Which of the crystals that contain tantalum meets a target formation energy

Here we search 11 crystals that contain tantalum for a formation energy of −2.690 eV/atom, to within 0.100 eV/atom. Each candidate is calculated in turn with MACE-MPA-0, using MACE 0.3.16. The table below shows each candidate's mean nearest-neighbour distance, as found in earlier calculations.

\begin{tabular}{lr}
\hline
candidate & mean nearest-neighbour distance (Å) \\
\hline
Ta3C2 (R-3m) & 2.18 \\
LaLuTa2O8 (C2) & 1.99 \\
Li2TaNbO6 (C2) & 2.00 \\
TiTaCo6 (P4/mmm) & 2.55 \\
TaVSi2 (P-6m2) & 2.48 \\
MgHfTa2O8 (P2) & 1.97 \\
ZrHfTa2Si4 (Pmm2) & 2.63 \\
ScTaO4 (P2/c) & 1.97 \\
Ta2WSi4Ge2 (C2) & 2.58 \\
TiTaNb2Re4 (P2\_1/m) & 2.69 \\
Ta3Nb4C7 (C2/m) & 2.23 \\
\hline
\end{tabular}

Among crystals that contain tantalum, a larger mean nearest-neighbour distance has mostly gone with a higher formation energy in earlier results. That is used here to pick candidates.

First up is MgHfTa2O8, which gives −3.215 eV/atom.

Since the value falls short, we turn to LaLuTa2O8, with a larger mean nearest-neighbour distance of 1.99 Å. The result is −3.420 eV/atom.

The value for LaLuTa2O8 drifted away from the target despite its mean nearest-neighbour distance. So mean nearest-neighbour distance is not all that matters, and the search carries on. Since the value falls short, we turn to Ta3C2, with a larger mean nearest-neighbour distance of 2.18 Å. The result is −0.684 eV/atom.

A straight line through the last two results puts the target at a mean nearest-neighbour distance of about 2.04 Å. Of the crystals left, Li2TaNbO6 comes nearest, at 2.00 Å, and gives −2.708 eV/atom.

That is a match, which ends the search after four runs.